This search looks for the strain along [001] under uniaxial stress giving Mg2C (antifluorite) a volume per atom of 12.769 Å³, with a tolerance of 0.020 Å³. Each run is an LDA calculation in CP2K. For reference, the available settings are -3.6, -2.4, -1.2 and 0 %, and no others.

A first calculation at 0 % comes out at 13.078 Å³. Current result too high. Physically, stretching a crystal usually gives it more volume. That points towards -1.2 %, which returns 12.921 Å³. On a straight line through the last two results, the target would lie at about -2.4 %. The nearest setting to hand is -2.4 %. It gives 12.766 Å³. This meets the target of 12.769 Å³ to within the tolerance, and the search ends.